A target band gap among crystals that contain aluminium

Which of 12 crystals that contain aluminium has a band gap of 0.503 eV, within 0.100 eV? Calculations with PBE in GPAW are run for one candidate at a time. For each candidate, earlier calculations provide the mean nearest-neighbour distance. They are summarised below.

| candidate | mean nearest-neighbour distance (Å) |
|---|---|
| Ga3AlN4 (Amm2) | 1.948 |
| AlH3 (Fd-3m) | 1.723 |
| AlIn4SbAs6 (C222) | 2.611 |
| CsAlBr4 (Pnma) | 2.590 |
| AlCoAg (R3m) | 2.545 |
| AlB2As3 (Imm2) | 2.156 |
| AlGaSbAs (I2_12_12_1) | 2.547 |
| La2YAlO6 (P4/mmm) | 2.128 |
| TaNbAl6 (C2/m) | 2.725 |
| Lu2Al2InAs (Amm2) | 2.870 |
| AlCu2Mo (P4/mmm) | 2.584 |
| Al2InAs3 (Cmc2_1) | 2.510 |

Among crystals that contain aluminium, a larger mean nearest-neighbour distance mostly goes with a smaller value of the band gap, according to earlier results. The search uses this relation.

First, TaNbAl6 is examined. Its band gap is 0.000 eV. The target lies above this value. The next crystal should have a smaller mean nearest-neighbour distance, and AlIn4SbAs6, at 2.611 Å, is chosen. Its result is 0.000 eV. The result is below the target. Moving to a smaller mean nearest-neighbour distance leads to Al2InAs3, whose mean nearest-neighbour distance is 2.510 Å. The calculation gives 0.991 eV. A linear estimate from the last two results places the target near a mean nearest-neighbour distance of 2.560 Å. The closest remaining candidate is AlGaSbAs, at 2.547 Å. Its result is 0.573 eV. This is the crystal that was looked for. No further candidate needs to be examined.